The net spin moment per atom of films with (001) faces that contain boron: a screening for a specified value

Calculations with PBEsol in Quantum ESPRESSO 7.5 are used to find which of 11 films with (001) faces that contain boron has a net spin moment per atom of 0.69 μB to within 0.03 μB, treating one candidate at a time.

The following table gives, for each candidate, the density of states near the Fermi level taken from earlier calculations.

| candidate | crystal structure | film | DOS within 0.2 eV of the Fermi level (states/eV per atom) |
|---|---|---|---|
| Al2Fe5B3(001) | – | 7 Å, Al at the surface | 0.7 |
| Mg2MnB6(001) | C2/m | 12.3 Å | 0.3 |
| Ga2Fe5B3(001) | – | 7 Å, Ga at the surface | 0.7 |
| FeCoMoB4(001) | – | 12 Å, Fe at the surface | 0.4 |
| MnB(001) | Pnma | 6.1 Å | 0.8 |
| FeB(001) | – | 7 Å, B at the surface | 0.8 |
| MnCoMoB4(001) | – | 12 Å, Mn at the surface | 0.4 |
| Fe2MoB4(001) | Immm | 18.8 Å | 0.5 |
| Fe5B3P2(001) | – | 7 Å, P at the surface | 0.6 |
| Fe4B3(001) | C2/c | 3.7 Å | 0.8 |
| Co3B(001) | Pnma | 6.5 Å | 1.2 |

The choice of the next candidate is guided by earlier results for films with (001) faces that contain boron, in which a higher density of states near the Fermi level is mostly accompanied by a larger net spin moment per atom. For Ga2Fe5B3(001), the first candidate, the result is 0.65 μB. The result lies below the target. Moving to a higher density of states near the Fermi level, the next candidate is FeB(001) (0.8 states/eV per atom), which gives 0.69 μB. This lies within the tolerance, and the crystal is accordingly the one being looked for.